Picking from crystals that contain indium a crystal with the right minimum direct gap

Here is the search for a minimum direct gap of 2.013 eV, within 0.060 eV, among 8 crystals that contain indium. The minimum direct gap was calculated for one candidate at a time, with PBE+D3(BJ)-ATM in the unnamed code.

For each candidate, the volume per atom is known from earlier work, and I've listed it below.

```
candidate  structure  volume per atom (Å³)
Y2InN3         P-3m1                 13.86
Sc3InN4        P-6m2                 13.65
ScInN2        P4/mmm                 12.05
In2SeS         P-3m1                 28.06
Al2GaInN4      P-6m2                 11.68
AlGaIn2O6      P-6m2                 11.44
AlGaIn2S6      P-6m2                 20.85
GaInSeS         P3m1                 25.37
```

Among crystals that contain indium, a larger volume per atom usually goes with a smaller minimum direct gap, at least in earlier results. That steered which candidates I picked.

First up was Al2GaInN4, at 1.701 eV. Too low, so I moved to a crystal with a smaller volume per atom, namely AlGaIn2O6 (11.44 Å³), which gave 2.065 eV. So this is the crystal in question, and the search ended after two runs.